The search covers 12 films that contain carbon and seeks an ionisation energy of 4.86 eV, within 0.04 eV. Each step is one PBEsol calculation in Quantum ESPRESSO. From earlier calculations, the candidates have the following band gaps:

```
candidate       crystal structure    film  band gap (eV)
SiPbC2(11-20)                P3m1   6.8 Å           0.25
Si2GeC(100)                Pmn2_1   8.2 Å           0.24
Si5Ge4C(100)                 Imm2   3.7 Å           0.69
KCaCO3F(11-20)              P-6m2  12.7 Å           4.10
MgC2(001)                  I4/mmm   8.4 Å           2.32
Al2CS(11-20)                 P3m1   3.4 Å           1.80
ZnSnTeC(11-20)                R3m   3.8 Å           0.71
BPC2(110)                  P222_1  11.4 Å           0.37
Nb2SeCO2(100)                P2_1   5.4 Å           1.00
Si3Ge3SnC(010)                 Cm   3.8 Å           0.64
Si4C(11-20)                   R3m   3.5 Å           0.54
Si3Ge4C(010)                   Cm   9.4 Å           0.19
```

For films that contain carbon, a larger band gap has mostly gone with a higher ionisation energy in earlier results, and the choice follows this. The search starts with SiPbC2(11-20), which gives 5.00 eV. Since the value is too high, the next candidate has a smaller band gap: Si3Ge4C(010), with 0.19 eV. Result: 4.83 eV. The search is over: this is the crystal sought. Total: two runs.